Calculations with PBE in VASP 6.6.1 serve to locate the pressure at which Cd3Pb3B2C2 (P-6m2) reaches a volume per atom of 17.4 Å³, within 0.2 Å³. Only the settings 0, 4, 8, 12 and 16 GPa were available for the runs.

A first run is made at 0 GPa and gives 20.0 Å³.

The value so far is too high. Since pressure lowers the volume per atom, the next setting is 4 GPa, which gives 19.0 Å³.

The last two runs, joined by a straight line, point to about 10.4 GPa. The run is made at 12 GPa, the nearest available setting, with a result of 17.5 Å³.

That result lies close enough to 17.4 Å³, so no further run is needed.